The task is to find, among 9 gold-doped crystals, one with a change in volume per atom of -1.514 % within 0.100 %. The change in volume per atom is calculated with PET-OMat-S in UPET 0.3.1, candidate by candidate.

Earlier calculations have already provided the distance to the site's neighbours of every candidate:

| candidate | crystal structure | defect | mean distance to neighbours (Å) |
|---|---|---|---|
| Pd2Si | P-62m | Au-doped, cell of 27 atoms | 2.53 |
| Mg6InAg | P4/mmm | Au-doped, cell of 32 atoms | 3.09 |
| MgZnO2 | Pmmm | Au-doped, cell of 48 atoms | 2.30 |
| Cu2ZnSnS4 | I-42m | Au-doped, cell of 40 atoms | 2.59 |
| Mg3Zn2O5 | C2/m | Au-doped, cell of 30 atoms | 2.31 |
| Cd3HgS4 | P-43m | Au-doped, cell of 32 atoms | 2.50 |
| Fe7Ni | Im-3m | Au-doped, cell of 32 atoms | 2.57 |
| MgZn2Hg2Te5 | I-4m2 | Au-doped, cell of 50 atoms | 2.77 |
| MnGeO3 | R-3 | Au-doped, cell of 40 atoms | 2.47 |

In earlier results for gold-doped crystals, the change in volume per atom is mostly smaller where the distance to the site's neighbours is larger. This is used to pick candidates. Au-doped MgZn2Hg2Te5 comes first and gives -0.476 %. Since the value is too high, we pick Au-doped Mg6InAg, whose distance to the site's neighbours is larger at 3.09 Å. The result is -1.563 %. This crystal fits the target within tolerance, so the search stops here.